Locating the wanted change in volume per atom among lead-doped crystals

The search covers 9 lead-doped crystals and looks for a change in volume per atom of 4.92 % within 0.20 %. Each candidate is calculated in turn with MACE-MPA-0+D3(BJ) in MACE 0.3.16.

Earlier calculations give the distance to the site's neighbours of each candidate:

<table>
<tr><th>candidate</th><th>crystal structure</th><th>defect</th><th>mean distance to neighbours (Å)</th></tr>
<tr><td>AlAgS2</td><td>P3m1</td><td>Pb-doped, cell of 36 atoms</td><td>2.7335</td></tr>
<tr><td>BeCdGe2P4</td><td>I-4</td><td>Pb-doped, cell of 40 atoms</td><td>2.6356</td></tr>
<tr><td>GaAlSb2</td><td>P-4m2</td><td>Pb-doped, cell of 32 atoms</td><td>2.8882</td></tr>
<tr><td>LaYAl2O6</td><td>R32</td><td>Pb-doped, cell of 40 atoms</td><td>2.1412</td></tr>
<tr><td>AlGa3As2P2</td><td>Cm</td><td>Pb-doped, cell of 32 atoms</td><td>2.6464</td></tr>
<tr><td>LiGaS2</td><td>R3m</td><td>Pb-doped, cell of 28 atoms</td><td>2.7588</td></tr>
<tr><td>BiSb3Te3S3</td><td>R3m</td><td>Pb-doped, cell of 30 atoms</td><td>2.9389</td></tr>
<tr><td>GaInSeS</td><td>P3m1</td><td>Pb-doped, cell of 32 atoms</td><td>2.6756</td></tr>
<tr><td>As2Te3</td><td>R-3m</td><td>Pb-doped, cell of 35 atoms</td><td>2.9499</td></tr>
</table>

Within lead-doped crystals, candidates with a larger distance to the site's neighbours have mostly shown a smaller change in volume per atom in earlier results, which directs the selection.

Run 1: Pb-doped BeCdGe2P4, giving 1.79 %.

To raise the result, Pb-doped LaYAl2O6 is tried, with a smaller distance to the site's neighbours of 2.1412 Å. It gives 4.85 %.

With this crystal the target 4.92 % is met, and the search ends after two runs.